## Identification of a crystal with a specified ionisation energy among films that contain germanium

The ionisation energy of 12 films that contain germanium is computed candidate by candidate at the PBEsol level in GPAW until a value of 4.43 eV within 0.10 eV is obtained. Earlier calculations provide the band gap of every candidate, and these values are collected below.

| candidate | crystal structure | film | band gap (eV) |
|---|---|---|---|
| GeSnTeSe(010) | R3m | 6.3 Å | 0.310 |
| Si2Ge(010) | Imma | 17.5 Å, H-capped | 0.632 |
| Cu2GeS3(010) | Cc | 16.7 Å | 0.414 |
| ZrGeO4(100) | C2/m | 11.2 Å | 3.401 |
| SiGeN2O(100) | P2_1 | 14.4 Å | 2.948 |
| GeSn2C(11-20) | R3m | 3.9 Å | 0.515 |
| SiGe3Sn2(100) | Imm2 | 8.3 Å, H-capped | 0.431 |
| SiGe2(11-20) | P3m1 | 5.9 Å, H-capped | 1.430 |
| SiGe5C2(11-20) | P3m1 | 9.0 Å | 0.173 |
| Mg3Zn5Ge2O10(11-20) | – | 8 Å, Ge at the surface | 2.187 |
| GeSn2Te2Se(11-20) | P3m1 | 8.5 Å | 0.527 |
| Si2GeN4(100) | P2_1/m | 13.5 Å | 1.263 |

Among films that contain germanium, a higher ionisation energy has mostly been found together with a larger band gap in earlier work. The selection is guided accordingly.

Calculation of the first candidate, Mg3Zn5Ge2O10(11-20), gives 5.75 eV. Since this result is too high, a crystal with a smaller band gap is selected next: Si2Ge(010), with 0.632 eV, which gives 4.40 eV. This result is within the tolerance, so this crystal was identified as the one sought.